The target is a band gap of 2.6 eV for In2O3 (Pbcn), to within 0.2 eV. The setting varied is share of In replaced by Al, and each run uses PBEsol in SIESTA 5.4.2. Structural relaxation preceded these calculations and was done with PBE. Calculations are available only at the following settings: 0, 37.5, 62.5, 75 and 100 %.

The first run, at 0 %, gives 0.6 eV.

Too low a value at the very first setting, which lies at one end of the range, leaves settings on one side only. Of these, 62.5 % is tried next and gives 2.6 eV. The search is complete after two runs, since the result lies within the tolerance.